Using MACE and MACE-MPA-0, we look for the biaxial strain in the (001) plane at which the calculated volume per atom of Si2Ge (I-4m2) equals 21.17 Å³, allowing a deviation of 0.02 Å³. The set of possible settings is fixed: runs can be made at -1, -0.5, 0, +0.5 and +1 %, but not at any other value.

We begin with a run at 0 %, which gives 21.27 Å³.

Our current result is too high, and we know that stretching a crystal usually gives it more volume. This tells us which side of the range to search, and the next run, with -0.5 %, gives 21.16 Å³.

This lies within the tolerance of the target, so the search ends here.

For an exact value of 21.17 Å³, interpolation between the runs gives a setting of about -0.455 %.